The pressure required for a prescribed density in In2O3 (Ia-3)

For In2O3 (Ia-3), I determine with PBE calculations in GPAW the pressure at which the density comes to 7.18 g/cm³ within 0.02 g/cm³. The settings available to me were 0, 3, 6, 9 and 12 GPa, and I have no results in between.

I begin at 0 GPa, where I find 6.81 g/cm³.

At this point my result was too low. It is known that pressure raises the density, so the next setting I chose was 6 GPa, and it yielded 7.07 g/cm³.

Following a straight line through the last two runs, the target should lie near 8.5 GPa. The nearest available setting, 9 GPa, gives 7.19 g/cm³.

This matches the target of 7.18 g/cm³ within the tolerance, so I stopped the search after three runs.

Below, the runs appear in the order of their execution.

```
pressure (GPa)  density (g/cm³)
0                          6.81
6                          7.07
9                          7.19
```